MoN (WC type): finding the share of Mo replaced by Ta that gives a chosen mean nearest-neighbour distance

This section determines the share of Mo replaced by Ta at which MoN (WC type) attains a mean nearest-neighbour distance of 2.2173 Å, with a tolerance of 0.0030 Å. All runs use PBEsol in VASP. Runs are possible at 0, 33.3, 66.7 and 100 % and at no other setting.

We begin at 33.3 %. The result is 2.1804 Å. The result lies below the target. A single run cannot reveal the trend, so the next run is at 66.7 %. The value there is 2.1940 Å.

A further step in the same direction is needed. The run at 100 % gives 2.2176 Å. The tolerance is satisfied. The search therefore ends.